## A search among crystals of space group I-42d for a chosen band gap

Which of 12 crystals of space group I-42d has a band gap of 2.49 eV, within 0.20 eV? To find out, I calculated the band gap of the candidates one at a time with LDA in GPAW 26.7.0. The crystal structures had been relaxed beforehand with r2SCAN.

The table below lists the mean atomic mass of each candidate, which was known beforehand:

| candidate | mean atomic mass (u) |
|---|---|
| ScAgSe2 | 77.7 |
| TlCuTe2 | 130.8 |
| CdGeAs2 | 83.7 |
| GeS2 | 45.6 |
| AgBSe2 | 69.2 |
| CdGeP2 | 61.7 |
| GePbH2O4 | 43.2 |
| SrGeH2O4 | 28.3 |
| LiInS2 | 46.5 |
| BeGeAs2 | 57.9 |
| MgHgTe2 | 120.0 |
| MgSiAs2 | 50.6 |

Earlier results for crystals of space group I-42d show that those with a higher mean atomic mass mostly have a smaller band gap. I used this to guide the choice of candidates. I began with GePbH2O4, whose band gap came out as 3.79 eV. This value is too high. A higher mean atomic mass was called for, so I chose AgBSe2, at 69.2 u, which gave 1.46 eV. On a straight line through the two latest results, the target corresponds to a mean atomic mass of about 57.7 u. Among the remaining crystals, BeGeAs2 is closest at 57.9 u. It gave 0.64 eV. This went against the rule of thumb: with BeGeAs2, the value moved further from the target. Evidently the mean atomic mass is not the only factor, and I continued. To bring the value up, the next crystal needed a lower mean atomic mass. I took GeS2, with 45.6 u, and the result was 2.42 eV. That result identifies the crystal I was looking for, and no further candidates were examined.